Calculations with TASK in GPAW were used to find the shear strain between [010] and [100] that brings the band gap of SnO2 (Pbcn) to 3.009 eV within 0.005 eV. Structural relaxation was carried out beforehand with r2SCAN. Calculations are available only at 0, +1.8, +3.6 and +5.4 %.

The initial calculation at +5.4 % yields 2.902 eV. An end setting was used first and its value is too low. Only one side is left to search, and +3.6 % comes next, with 2.953 eV. A straight line through the last two runs reaches the target at about +1.6 %. The nearest available setting is +1.8 %, which gives 2.993 eV. The value approached the target but did not reach it. The next run, at 0 %, yields 3.009 eV. This value lies within the tolerance of the target, and the search stops here.